Biaxial strain in the (001) plane as a control on the in-plane stress of Li2ZrO3 (C2/c)

Using PBE in Quantum ESPRESSO, the biaxial strain in the (001) plane is varied until the in-plane stress of Li2ZrO3 (C2/c) lies within 0.2 GPa of -1.6 GPa. The available settings were limited to -1, -0.5, +0.5 and +1 %.

At -1 %, the first run yields -2.2 GPa. So far the result is too low, and because more stretching needs more tensile stress, the search moves to -0.5 %. There the calculation gives -1.1 GPa. No available setting reaches the target of -1.6 GPa within the tolerance. It lies between the results for the neighbouring settings -1 % and -0.5 %, but neither comes close enough. The closest is -0.5 %, with -1.1 GPa, and a straight line between the two results reaches -1.6 GPa at about -0.73 %.